## Search over isotropic strain for a target shortest interatomic distance in CdSe (zinc blende)

We search for the isotropic strain at which the shortest interatomic distance of CdSe (zinc blende) reaches 2.70 Å within 0.01 Å, using PBEsol calculations in the unnamed plane-wave code. The available settings are limited to -3, -2.5, 0 and +2.5 %.

The search begins at 0 %, which gives 2.63 Å. So far the result is too low. From physics, stretching the lattice lengthens the bonds. This points to +2.5 %, and the run gives 2.70 Å. The result meets the target of 2.70 Å within the tolerance, so the search stops after two runs.